Among 12 films with (10-11) faces, a crystal with an electron affinity of 2.56 eV within 0.10 eV is sought. The electron affinity is calculated for one candidate at a time, with HSE06 in the unnamed code. Values of mean nearest-neighbour distance from earlier calculations are available for all candidates. They are given below.

```
candidate        crystal structure    film  mean nearest-neighbour distance (Å)
SrMg2As2(10-11)              P-3m1  10.1 Å                                2.741
GeO2(10-11)                 P3_121  13.8 Å                                1.708
TiZnO3(10-11)                  R-3   4.2 Å                                1.872
ZrGe2O6(10-11)               P-31m  12.4 Å                                1.863
CoAs2O6(10-11)               P-31m   6.1 Å                                1.793
CaSnO3(10-11)                  R-3  13.6 Å                                2.068
SrTa2O6(10-11)               P-31m  10.4 Å                                1.967
MgZn2N2(10-11)               P-3m1  10.2 Å                                2.052
MgGeO3(10-11)                  R-3   4.1 Å                                1.885
ZnGeO3(10-11)                  R-3  16.5 Å                                1.853
Sc6TeO12(10-11)                R-3  11.8 Å                                1.952
Hf2CN4(10-11)                P-3m1  14.2 Å                                1.709
```

The choice is guided by earlier results for films with (10-11) faces, in which a larger mean nearest-neighbour distance mostly came with a smaller electron affinity.

The electron affinity of MgGeO3(10-11), taken first, comes out as 1.94 eV.

A smaller mean nearest-neighbour distance is sought because the last value is too low. The candidate CoAs2O6(10-11) (1.793 Å) is taken and gives 4.65 eV.

From a straight line through the two most recent points, a mean nearest-neighbour distance of about 1.864 Å is expected to meet the target. Among those left, ZrGe2O6(10-11) (1.863 Å) is nearest, and its result is 3.22 eV.

A straight line through the last two results puts the target at a mean nearest-neighbour distance of about 1.895 Å. Of the remaining candidates, TiZnO3(10-11) comes nearest (1.872 Å) and gives 2.47 eV.

This is the crystal that was looked for. The search is concluded after four runs.